## Exercise: a search through crystals of space group Cmc2_1 for a chosen band gap

In this exercise, we search 10 crystals of space group Cmc2_1 for one with a band gap of 1.40 eV, to within 0.10 eV. Each candidate is calculated separately with LDA in GPAW. The atomic positions and cell shapes were relaxed with PBEsol first. For every candidate, the mean atomic mass is known in advance. Here are the values:

| candidate | mean atomic mass (u) |
|---|---|
| AlB2N3 | 15 |
| Zn3Se2S | 64 |
| Na2SiO3 | 20 |
| Ba2InSbTe5 | 128 |
| Ba2InSbSe5 | 101 |
| BaCa2Bi2 | 127 |
| MnS | 43 |
| Ga3AsP2 | 58 |
| Ag5BiS4 | 88 |
| Ag5SbS4 | 79 |

Earlier results tell us something useful here: among crystals of space group Cmc2_1, the band gap is mostly smaller when the mean atomic mass is higher. The choice of candidates follows this trend.

Our first run is for Ag5BiS4, which gives 0.39 eV. The value is too low, so we choose Zn3Se2S, which has a lower mean atomic mass of 64 u. The calculation gives 1.43 eV. The result is within the tolerance, and this crystal is the one the search was after.